## Adjusting share of Hf replaced by Ti in La2Hf2O7 (Fd-3m) until the volume per atom matches the target

Question for this entry: at which share of Hf replaced by Ti does the volume per atom of La2Hf2O7 (Fd-3m) come to 13.2 Å³ (within 0.1 Å³)? I answer it with PBEsol runs in Quantum ESPRESSO. Runs are possible at 0, 25, 50, 75 and 100 % and at no other setting.

The first run, at 25 %, gives 13.5 Å³. The value is above the target. To find out which way to move, I ran 50 %, which gives 13.2 Å³. That matches 13.2 Å³ within tolerance. Done.